This entry determines the share of Ti replaced by Zr at which the heat capacity at 300 K of TiB2 (P6/mmm) reaches 15.5 J/(K·mol of atoms), within 0.1 J/(K·mol of atoms), using PET-OMAD-S calculations in UPET. Calculations are available only at the following settings: 0, 33.3, 66.7 and 100 %.

At 0 %, the starting point, the result is 14.8 J/(K·mol of atoms).

Too low a value at the very first setting, which lies at one end of the range, leaves settings on one side only. Of these, 33.3 % is tried next and gives 15.5 J/(K·mol of atoms). The search is complete after two runs, since the result lies within the tolerance.